The aim of this part was to find the strain along [1-100] under uniaxial stress at which the band gap of SnSe2 (CdI2 type) reached 1.26 eV, within 0.01 eV. To answer this, calculations were run with HSE06+D3(BJ) in the unnamed plane-wave code. For the geometry, structures that had previously been relaxed with r2SCAN+D3(BJ) were used. For this question, the available settings were 0, +0.75, +1.5 and +2.25 %, and each run used one of these values.

At 0 %, the first calculation gave 1.29 eV. Since the first run had been at the end of the available settings and its value was too high, the remaining candidates all lay on one side. Running +1.5 % next gave 1.22 eV.

A straight line through the last two runs reached the target at about +0.64 %. The nearest available setting was +0.75 %, which gave 1.26 eV. The run at +0.75 % gave 1.26 eV, which met the target of 1.26 eV. In total, three runs were needed.